Finding a target mean nearest-neighbour distance among crystals that contain sodium

Our goal is a mean nearest-neighbour distance of 2.632 Å, within 0.050 Å, among 15 crystals that contain sodium. We compute the mean nearest-neighbour distance of one candidate after another with r2SCAN in VASP 6.6.1.

We already know the mean atomic mass of every candidate, as the table shows.

```
candidate    structure  mean atomic mass (u)
CsK2NaCl4         Amm2                 46.99
Na4Mg2SeS3        Pmm2                 31.57
NaLiSiH6         F-43m                  7.12
Na6ZnSe4        P6_3mc                 47.20
NaCu4Se3S         P3m1                 60.68
Na2GaIn          F-43m                 57.63
Na2S3           Cmc2_1                 28.43
NaSc2AgSe4      P4/mmm                 67.08
Cs2K3NaTeO2      P-4m2                 62.86
Na3In2CoO6        C2/m                 37.79
NaHgSb          P4/nmm                115.11
NaGaSe2           R-3m                 62.66
NaLaHf2O6         Imm2                 61.49
K3NaCr2O8        P-3m1                 26.59
NaScHf2O6         Amm2                 52.09
```

Earlier results on crystals that contain sodium point to a trend: where the mean atomic mass is higher, the mean nearest-neighbour distance is mostly larger. This trend guides the choice. The first candidate is Na2GaIn. It gives 3.058 Å. We need a lower value, so we choose Na4Mg2SeS3, with a lower mean atomic mass of 31.57 u. Its result is 2.643 Å. So this is the crystal we want. The search takes two runs in total.